The question is which of 13 crystals of space group P3m1 has an effective electron mass of 0.592 mₑ, within 0.040 mₑ. To answer it, the effective electron mass is calculated with WC in SIESTA 5.4.2, one candidate after the other.

For each candidate, the band gap is already available from earlier calculations.

```
candidate     band gap (eV)
Mg2HgTe2Se             0.81
LaLu2ScO6              3.52
ZrSiC2                 0.85
Zn3CdSeS3              0.81
ScCuNF                 0.86
Cd8Se3S5               0.68
ZrSi5C6                0.89
ZnBeTeSe               1.39
Mg3HgTe2S2             0.71
LuScO3                 3.56
AlGa2As2P              0.97
Ba2SrHfTi2O9           2.14
CdPbS2                 1.04
```

Earlier results indicate that, for crystals of space group P3m1, the effective electron mass is mostly larger where the band gap is larger. The choice of candidates follows this pattern.

First in line is ZnBeTeSe, with a calculated value of 0.187 mₑ.

Since the value is too low, we turn to Ba2SrHfTi2O9, with a larger band gap of 2.14 eV. The result is 0.590 mₑ.

At 0.590 mₑ, Ba2SrHfTi2O9 is close enough to 0.592 mₑ, so the search ends here after two runs.